### Adjusting pressure to reach a target mean nearest-neighbour distance for PtSn (NiAs type)

The question is which pressure brings the mean nearest-neighbour distance of PtSn (NiAs type) to 2.757 Å, within 0.002 Å. It is answered by LAK calculations carried out with VASP. Runs are available at 0, 2, 4 and 6 GPa and at no intermediate or further settings.

The first calculation is done at 0 GPa and gives 2.782 Å. So far the result is too high. From physics, pressure usually brings the atoms closer together. Accordingly, 4 GPa was run next, and it gave 2.756 Å. The result is within the tolerance, which ends the search. In total, two runs were needed. An interpolation between the runs gives about 3.85 GPa for exactly 2.757 Å.